I wanted to find the strain along [0001] under uniaxial stress at which CaCN2 (R-3m) has a volume per atom of 15.02 Å³, give or take 0.01 Å³, and used PET-OMat-S in UPET 0.3.1 to get there. My runs are limited to 0, +1.5, +3 and +4.5 %, with nothing in between.

At 0 % the first calculation gives 14.91 Å³.

At this point the value is too low. Since stretching a crystal usually gives it more volume, I moved to +3 %, which gave 15.03 Å³.

This is close enough to 15.02 Å³, so no further runs were needed.